We have 15 point defects in crystals that contain sulfur. We want one whose change in volume per atom is -2.3 %, give or take 0.2 %. Candidates are calculated one by one with PBEsol in the unnamed code.

Earlier calculations give the distance to the site's neighbours of each candidate. They are listed below.

```json
[
  {"candidate": "Hg2SeS", "crystal structure": "P3m1", "defect": "Al-doped, cell of 32 atoms", "mean distance to neighbours (Å)": 2.41},
  {"candidate": "TiS", "crystal structure": "WC type", "defect": "Cl-doped, cell of 54 atoms", "mean distance to neighbours (Å)": 2.48},
  {"candidate": "GaInS3", "crystal structure": "R3c", "defect": "Pb-doped, cell of 40 atoms", "mean distance to neighbours (Å)": 2.73},
  {"candidate": "CuInS2", "crystal structure": "I-42d", "defect": "Fe-doped, cell of 32 atoms", "mean distance to neighbours (Å)": 2.28},
  {"candidate": "ScS", "crystal structure": "rock salt", "defect": "Y-doped, cell of 54 atoms", "mean distance to neighbours (Å)": 2.66},
  {"candidate": "Co2NiS4", "crystal structure": "spinel", "defect": "Sn-doped, cell of 28 atoms", "mean distance to neighbours (Å)": 2.49},
  {"candidate": "Cu2GeS3", "crystal structure": "Imm2", "defect": "In-doped, cell of 30 atoms", "mean distance to neighbours (Å)": 2.47},
  {"candidate": "MgZn4Se4S", "crystal structure": "R3m", "defect": "B-doped, cell of 30 atoms", "mean distance to neighbours (Å)": 2.02},
  {"candidate": "BeCd3Se2S2", "crystal structure": "Cmm2", "defect": "Ga-doped, cell of 32 atoms", "mean distance to neighbours (Å)": 2.42},
  {"candidate": "Zn3HgS4", "crystal structure": "P-4m2", "defect": "P-doped, +1.2% biaxial strain in the (001) plane, cell of 32 atoms", "mean distance to neighbours (Å)": 2.31},
  {"candidate": "Mg2InAgS4", "crystal structure": "I-42m", "defect": "5% Bi", "mean distance to neighbours (Å)": 2.81},
  {"candidate": "FeCu2SnS4", "crystal structure": "Fmm2", "defect": "Ga-doped, cell of 32 atoms", "mean distance to neighbours (Å)": 2.31},
  {"candidate": "GaCuS2", "crystal structure": "I-42d", "defect": "Hg-doped, cell of 32 atoms", "mean distance to neighbours (Å)": 2.54},
  {"candidate": "CuPtAsS2", "crystal structure": "Cmc2_1", "defect": "Sb-doped, cell of 30 atoms", "mean distance to neighbours (Å)": 2.64},
  {"candidate": "CoS", "crystal structure": "NiAs type", "defect": "Ni-doped, cell of 36 atoms", "mean distance to neighbours (Å)": 2.36}
]
```

Earlier results for point defects in crystals that contain sulfur show a pattern. Those with a larger distance to the site's neighbours mostly have a larger change in volume per atom. This guides our choice. Start with Y-doped ScS. The calculated change in volume per atom is 0.8 %. That is too high. So we pick a crystal with a smaller distance to the site's neighbours: Ni-doped CoS, whose distance to the site's neighbours is 2.36 Å. It gives 0.4 %. The result is above the target. We move to Fe-doped CuInS2, with a smaller distance to the site's neighbours of 2.28 Å. Its result is -2.2 %. This is the crystal we were looking for.